The task is to find a share of Nb replaced by Ta for NaLiNb2O6 (R3). At that share of Nb replaced by Ta, the lattice parameter c should be 13.6430 Å, within 0.0030 Å. Calculations with LDA in the unnamed plane-wave code answer this. The settings at which a calculation may be performed are restricted to 0, 25, 50, 75 and 100 %.

Start at 75 %. The result is 13.6345 Å. Too low so far. One point cannot show the trend. The next run is at 50 %, and it gives 13.6480 Å. No setting meets the target of 13.6430 Å. The target lies between the results for 50 % and 75 %. These two settings are neighbours. Neither result is within the tolerance. The closest is 50 %, at 13.6480 Å. A straight line between the two results reaches 13.6430 Å at about 59 %.